Finding the share of Ga replaced by In at which AlGa3O6 (Cm) reaches a target band gap

Which share of Ga replaced by In gives AlGa3O6 (Cm) a band gap of 1.974 eV, allowing 0.070 eV? The answer comes from calculations with PBE, run in VASP 6.6.1. Runs can only be done at 0, 33.3, 66.7 and 100 %. Nothing in between is available.

At 100 %, the first calculation yields 0.947 eV. Run 1 was at an end of the available range. The value was too low. The search continues on the one remaining side. Setting 66.7 % gives 1.563 eV. A straight line through the two latest runs crosses the target at about 44 %. The run at 33.3 %, nearest to this, gives 2.018 eV. The run at 33.3 % gives 2.018 eV, which meets the target, after three runs in total.